We want the pressure at which BaTiO3 (cubic perovskite) has a lattice parameter a of 4.0186 Å, give or take 0.0020 Å, and find it with PBE in GPAW. Any answer must be taken from the settings that can actually be run, which are 0, 1.5, 3 and 4.5 GPa.

At 0 GPa, the first value obtained is 4.0294 Å. The value so far is too high. Since pressure usually shortens the lattice parameters, the next run moves to 1.5 GPa, which gives 4.0173 Å. That is within the tolerance, and the search is complete.